### Matching a target density in SrSe (rock salt) through the strain along [001] under uniaxial stress

To find the strain along [001] under uniaxial stress at which the density of SrSe (rock salt) comes to 4.531 g/cm³ (within 0.004 g/cm³), I ran optB86b-vdW calculations in VASP. Runs were only possible at -0.75, 0, +0.75 and +1.5 %, so the answer is limited to those points.

Starting at 0 %, the result is 4.555 g/cm³. Here the physics helps: stretching a crystal usually lowers its density. With the current value too high, the search moves to +1.5 %, giving 4.502 g/cm³. Based on a straight line through the previous two runs, about +0.68 % should do it. Running at +0.75 %, the nearest option, gives 4.529 g/cm³. With that, the target is met within tolerance and no further runs are needed.